Among 11 films that contain zinc, we seek a work function of 5.150 eV, allowing a deviation of 0.060 eV. Calculations with PBEsol in Quantum ESPRESSO 7.5 proceed one candidate at a time. For each candidate, the mean nearest-neighbour distance is already known from previous calculations. The table collects these values.

| candidate | crystal structure | film | mean nearest-neighbour distance (Å) |
|---|---|---|---|
| Nb3Zn2(001) | – | 8 Å, Zn at the surface | 2.78 |
| ZnSiP2(11-20) | R3m | 5.7 Å | 2.23 |
| ZnGa4Ni(100) | C2/m | 13.3 Å | 2.41 |
| CaZnAg(001) | C2/m | 10.6 Å | 2.75 |
| MgZn2CdO4(010) | Amm2 | 11.8 Å | 1.94 |
| Mg3Zn2O5(100) | C2/m | 8.6 Å | 1.98 |
| Sc2ZnPb(110) | P4/mmm | 7.4 Å | 2.92 |
| Zn2InCdPt4(110) | – | 8 Å, In at the surface | 2.66 |
| NbZn2Fe(110) | P4/mmm | 3.9 Å | 2.49 |
| ZnNiSb(110) | half-Heusler | 4.1 Å | 2.40 |
| TiZn3(111) | Cu3Au type | 8.9 Å | 2.61 |

The choice of the next candidate follows a trend seen in earlier results for films that contain zinc: a larger mean nearest-neighbour distance mostly comes with a smaller work function. We take CaZnAg(001) first and obtain a work function of 2.991 eV. This result is too low, so we turn to a crystal with a smaller mean nearest-neighbour distance: MgZn2CdO4(010), whose mean nearest-neighbour distance is 1.94 Å. It gives 5.492 eV. From a linear estimate through the last two points, the target requires a mean nearest-neighbour distance near 2.05 Å. The nearest remaining candidate is Mg3Zn2O5(100), at 1.98 Å, which gives 5.118 eV. The crystal therefore satisfies the condition, and the search stops here.